### Finding the strain along [0001] under uniaxial stress that gives In2SeS (R3m) a chosen uniaxial stress

We ask at which strain along [0001] under uniaxial stress the uniaxial stress of In2SeS (R3m) reaches 0.248 GPa, within 0.050 GPa, and answer with PBE+D3(BJ) calculations in GPAW. We treat the settings as a discrete list: -1.5, -0.75, +0.75 and +1.5 %. A run at any value outside this list is not possible.

A first calculation at −0.75 % gives −0.247 GPa. The value so far is too low. Since more stretching needs more tensile stress, we move to +1.5 %, which gives 0.447 GPa.

A linear estimate from the last two runs points to about +0.85 %. We run at +0.75 %, the closest setting we have, and get 0.236 GPa. That value lies close enough to the target, 0.248 GPa, and we stop after three runs.